Calculations with PBEsol in VASP were used to find the biaxial strain in the (001) plane that brought the minimum optical phonon frequency of CaF2 (fluorite) to 276 cm⁻¹, within 2 cm⁻¹. We could run the calculations at -2.4, -1.2, 0, +1.2 and +2.4 %, and at no other settings.

The first run, at 0 %, gave 254 cm⁻¹. Too low. With only one point the direction was not known, so a second run followed at -1.2 %, giving 265 cm⁻¹. The last two results, joined by a straight line, put the target near -2.4 %. The next run was at -2.4 %, the closest available, and gave 275 cm⁻¹. That met the target within the tolerance. The search was closed after three runs.